Searching crystals of space group R-3c for a given density

Aim: among 13 crystals of space group R-3c, find one with a density of 5.6 g/cm³, within 0.1 g/cm³. Candidates are calculated one by one with LDA in SIESTA.

The table lists the mean atomic mass of each candidate, which is already known.

| candidate | mean atomic mass (u) |
|---|---|
| ZnCO3 | 25 |
| YScO3 | 36 |
| AlInSe3 | 76 |
| Al2O3 | 20 |
| In2O3 | 56 |
| CdCO3 | 34 |
| Al5Co | 32 |
| Al5Mo | 38 |
| Ga2O3 | 37 |
| AlInO3 | 38 |
| In2S3 | 65 |
| AlInS3 | 48 |
| Al2S3 | 30 |

Earlier results suggest a rule for crystals of space group R-3c. Those with a higher mean atomic mass mostly show a higher density, and the next candidate is picked accordingly. The search starts with CdCO3, whose density comes out at 5.2 g/cm³. Too low. The next candidate should have a higher mean atomic mass, so Al5Mo (38 u) is tried. It gives 4.3 g/cm³. For Al5Mo, the result moved away from the target rather than towards it. Mean atomic mass is therefore not the whole story. The search continues. Since the value is too low, AlInS3 is chosen for its higher mean atomic mass of 48 u. Its result is 4.2 g/cm³. AlInS3 does not follow the guide: its result is further off. Mean atomic mass alone does not decide the matter, and the search continues. Since the value is too low, In2S3 is chosen for its higher mean atomic mass of 65 u. Its result is 5.0 g/cm³. The result falls short. Choosing a higher mean atomic mass leads to AlInSe3 (76 u), which gives 5.6 g/cm³. This is the crystal that was looked for, so the search ends here.